Ge6SnPb (Pm): finding the biaxial strain in the (100) plane that gives a chosen strain normal to the plane

We seek the biaxial strain in the (100) plane at which the strain normal to the plane of Ge6SnPb (Pm) comes to 1.53 %, within 0.20 %. Each run is a calculation with GFN1-xTB in tblite 0.8.0. The settings open to calculation are -2, -1, +1 and +2 %.

The first run, at -2 %, gives 1.85 %.

The current value is too high. Since a crystal that is stretched in a plane usually gets thinner across it, the setting should move accordingly. The next run uses +1 %. Its value is -0.98 %.

The target is enclosed by the runs at -2 % and +1 %. At -1 %, inside that range, the value is 0.94 %.

The search ends without a setting that meets the tolerance. The target of 1.53 % is bracketed by the results for -2 % and -1 %, which are neighbours. Of these, -2 % comes closest, with 1.85 %. Between the two results, a straight line meets the target near -1.6 %.